## Step by step: choosing the pressure for a wanted mean nearest-neighbour distance in Li6SeC (P-6m2)

The task was to find the pressure that brought the mean nearest-neighbour distance of Li6SeC (P-6m2) to 2.111 Å, within 0.006 Å. Each run was an r2SCAN calculation done in GPAW 26.7.0. We could only run calculations at 0, 3, 6 and 12 GPa, so we limited the search to these settings.

We began with a run at 0 GPa, which gave 2.184 Å. We were too high at this stage. Since pressure usually brings the atoms closer together, we moved to 3 GPa, on the side that should correct this. That run gave 2.143 Å. Using a linear estimate from the last two runs, we expected the target at about 5.3 GPa. The run at 6 GPa, the nearest available setting, gave 2.111 Å. That was close enough, and the search ended here.